To find which of 10 crystals that contain magnesium reaches a minimum direct gap of 3.537 eV within 0.200 eV, the minimum direct gap is calculated for one candidate after another with r2SCAN in VASP 6.6.1. Structure relaxation was done separately, with PBEsol, before these calculations. The mean atomic mass of each candidate is already known and is listed below.

```
candidate          mean atomic mass (u)
MgZnCd3Te5 (Cm)                  106.49
MgCdTeS (P3m1)                    74.09
MgZnCd2Se4 (P3m1)                 78.80
Mg2P2O7 (C2/m)                    20.23
MgZrHfPbO6 (I-4)                  59.72
Mg2SeS (R3m)                      39.91
Mg2ZnCdO4 (C2/m)                  36.30
MgZnF4 (Cmmm)                     27.61
MgHg3Se2S2 (Amm2)                106.02
MgCdS2 (P3m1)                     50.21
```

Trend from earlier results, limited to crystals that contain magnesium: higher mean atomic mass, mostly smaller minimum direct gap. Candidates are picked accordingly.

1. For MgZnF4, the first candidate, the minimum direct gap comes out as 5.729 eV.
2. The result exceeds the target. Next is a crystal with a higher mean atomic mass, MgZrHfPbO6 (59.72 u), which gives 3.656 eV.

The target value 3.537 eV is met by this crystal, and the search stops.